# MnI2 (single layer): setting the band gap by strain along a shortest lattice vector under uniaxial stress

Using GPAW with PBE, we look for the strain along a shortest lattice vector under uniaxial stress at which the band gap of MnI2 (single layer) comes to 1.33 eV, to within 0.01 eV. Before the calculations, each structure was relaxed with PBEsol. At settings other than -2, -1, 0, +1 and +2 %, no runs can be done.

The search begins at 0 %, with a result of 1.21 eV. Since the value is too low and a single run cannot tell the direction, +1 % is tried next, giving 1.27 eV. Drawing a straight line through the last two points puts the target near +2.0 %, so +2 % comes next and gives 1.33 eV. The target of 1.33 eV is met within the tolerance, and the search is complete after three runs.